This entry follows a search through 12 crystals of space group Fm-3m for an effective electron mass of 0.47 mₑ, within 0.03 mₑ. Each candidate is calculated in turn with r2SCAN, using GPAW.

Earlier calculations give the band gap of each candidate, listed below.

```
candidate   band gap (eV)
Ba2BiSbO6           2.191
BaSrHf2O6           4.249
K2GeF6              7.260
Rb2NaInF6           6.435
RbKCd2F6            3.815
Cs2SnI6             0.448
ScTaPb2O6           3.038
BaSrTi2O6           2.215
Mg2FeH6             2.466
Cs2SnPbBr6          1.268
Sr2TaInO6           4.898
BaSrZr2O6           3.810
```

For crystals of space group Fm-3m, earlier results point to a rule: a larger band gap usually means a larger effective electron mass. That guides the choice of candidates. The search begins with ScTaPb2O6, at 0.29 mₑ. That is too low, so next comes a crystal with a larger band gap: RbKCd2F6, at 3.815 eV. It gives 0.46 mₑ. So this is the crystal we were looking for.